The goal is to find the thickness of a film with (010) faces that gives MoP2 (Cmc2_1) a density of states near the Fermi level of 0.209 states/eV per atom, within 0.003 states/eV per atom. Calculations with r2SCAN in GPAW are used for this. The crystal structures had been relaxed with PBE before these calculations. The set of possible settings is 5.6, 11.2, 16.8 and 22.5 Å, and no others can be run.

The search begins at 11.2 Å. Here the result is 0.219 states/eV per atom. This is too high. One result is not enough to tell which way to change the setting. I therefore tried 5.6 Å, which gives 0.493 states/eV per atom. The result got worse after the last step. So I went the other way, to 16.8 Å. There the result is 0.211 states/eV per atom. This is within the tolerance. The search is complete.